Finding the share of Cu replaced by Ag at which CuPSe (Pnma) has the desired lattice parameter b

At what share of Cu replaced by Ag does the lattice parameter b of CuPSe (Pnma) reach 3.63 Å, within 0.01 Å? This is determined by calculations with PBEsol in VASP 6.6.1. Calculations are possible at 0, 25, 50, 75 and 100 % and at no other settings.

The search begins at 25 %, with a result of 3.71 Å. Since the result lies above the target and the direction is not yet known, a second run is made at 50 %, giving 3.69 Å.

The last step went the right way but not far enough, so the next run is at 75 %. It gives 3.66 Å. Going further in the same direction, to 100 %, gives 3.63 Å. The target is 3.63 Å, and this result falls within the tolerance. The search ends after four runs.